Which of the point defects in crystals that contain arsenic has the wanted change in volume per atom?

Using SevenNet-0 in SevenNet, we calculate the change in volume per atom of 10 point defects in crystals that contain arsenic one at a time until one reaches 1.5 %, within 0.1 %. The table lists the distance to the site's neighbours of every candidate, taken from earlier calculations.

| candidate | crystal structure | defect | mean distance to neighbours (Å) |
|---|---|---|---|
| ScAl2As3 | P-6m2 | 12.5% Pb | 2.977 |
| GaIn2As3 | P3m1 | Pb-doped, cell of 36 atoms | 2.851 |
| Al2Ga2InAs5 | R3m | Si-doped, cell of 30 atoms | 2.454 |
| Al4SbAs2P | P-42m | Si-doped, cell of 64 atoms | 2.453 |
| In3As2P | P3m1 | Si-doped, cell of 24 atoms | 2.596 |
| AlGa2As3 | Imm2 | In-doped, cell of 30 atoms | 2.633 |
| Ti2InFe4As | R-3m | Pb-doped, cell of 32 atoms | 2.814 |
| MgCuAs | P4/nmm | Be-doped, cell of 24 atoms | 2.713 |
| Ga3In3SbAs5 | P3m1 | P-doped, cell of 48 atoms | 2.504 |
| SrMg2As2 | P-3m1 | Sb-doped, −3% biaxial strain in the (0001) plane, cell of 30 atoms | 2.872 |

For point defects in crystals that contain arsenic, earlier results link a larger distance to the site's neighbours to a larger change in volume per atom in most cases. We let this steer the search.

For Si-doped In3As2P, our first candidate, the change in volume per atom is 1.0 %. Since the value lies below the target, we move to a larger distance to the site's neighbours and take In-doped AlGa2As3, at 2.633 Å. It yields 1.5 %. So this is the crystal we want. The search takes two runs in total.